**Finding a target mean nearest-neighbour distance among crystals that contain indium**

Among 14 crystals that contain indium, the question is which has a mean nearest-neighbour distance of 2.13 Å, within 0.03 Å. To answer it, candidates are calculated in turn with PET-OMat-S in UPET.

For all candidates the mean atomic mass is known beforehand. The table below gives it.

| candidate | structure | mean atomic mass (u) |
|---|---|---|
| ErYInCd | F-43m | 120.8 |
| InAgS2 | P3m1 | 71.7 |
| GaIn3Sb4 | Cm | 112.7 |
| ZrInIr4 | F-43m | 162.5 |
| YAlIn2N4 | Pmm2 | 50.2 |
| AlGa2In3Te4S4 | Pm | 82.1 |
| In2Ni3Cu | P-6m2 | 78.2 |
| ScAl2InN4 | R-3m | 33.7 |
| In4NiCu | P4/mmm | 96.9 |
| YSc4InN6 | P4mm | 39.0 |
| In2CdGeO6 | P-6m2 | 51.1 |
| AlInAs2 | P-6m2 | 72.9 |
| AlInCdO4 | R3m | 45.5 |
| Sc3Al3Ga2In3BN12 | P3 | 36.6 |

Earlier data on crystals that contain indium show a tendency that helps here. Those with a higher mean atomic mass mostly also have a larger mean nearest-neighbour distance, and the next candidate is chosen accordingly. The first candidate is In2Ni3Cu, with a mean nearest-neighbour distance of 2.54 Å. Because this is too high, we try YSc4InN6, which has a lower mean atomic mass (39.0 u), and obtain 2.23 Å. The value is too high. A lower mean atomic mass should help, so ScAl2InN4 (33.7 u) is next. Its result is 2.14 Å. The search ends with this crystal, after three runs.